Finding the shear strain between [11-20] and [1-100] that gives RbYO2 (R-3m) a specified minimum direct gap

This problem asks for the shear strain between [11-20] and [1-100] that brings the minimum direct gap of RbYO2 (R-3m) to 3.528 eV, within 0.006 eV. Each run is an LDA calculation in CP2K 2026.2. Before these calculations, the structures were relaxed with PBEsol. Only the settings 0, +1.12, +2.25 and +3.38 % are available for the runs.

A first run is made at 0 %. It gives 3.546 eV.
The first run, at the extreme setting, gave a value that was too high, which leaves only one direction open. The run at +1.12 % comes next and yields 3.518 eV.
No available setting meets the target of 3.528 eV. The neighbouring settings 0 % and +1.12 % bracket it, yet both results fall outside the tolerance. The nearest is +1.12 %, at 3.518 eV, and linear interpolation between the two places the target at about +0.7 %.